Target: a density of 4.20 g/cm³ for SiO2 (rutile), within 0.01 g/cm³. The setting varied is strain along [110] under uniaxial stress, and the density is calculated with PBE using CP2K. Only the following settings can be checked: -2, -1, 0, +1 and +2 %.

First, at +2 %: 4.07 g/cm³.

So far the value is too low, and stretching a crystal usually lowers its density. On that basis +1 % is next. Outcome: 4.10 g/cm³.

From the last two points, a linear estimate places the target at about −2.3 %. The run at −2 %, the closest setting, returns 4.20 g/cm³.

That is within tolerance of the target, so the search stops here.

Each run discussed so far appears in the following table, listed in the order it was made.

\begin{tabular}{lr}
\hline
strain (\%) & density (g/cm³) \\
\hline
2 & 4.07 \\
1 & 4.10 \\
-2 & 4.20 \\
\hline
\end{tabular}